It was to be determined at which share of Ga replaced by Al the mean nearest-neighbour distance of Ga2TeSe (P-6m2) comes to 2.516 Å within 0.002 Å. Calculations were performed with the unnamed plane-wave code at the PBE+D3(BJ) level. For this search, computations are limited to the settings 0, 25, 50, 75 and 100 %.

The starting point was 50 %, for which 2.527 Å was found.

With the value above the target and only one run available, a second point was required. At 100 %, 2.547 Å was obtained.

Drawing a straight line through the last two points yields about 22 % for the target. The next run was therefore performed at 25 %, giving 2.517 Å.

The target of 2.516 Å is thus met within the tolerance, and the search is ended after three runs.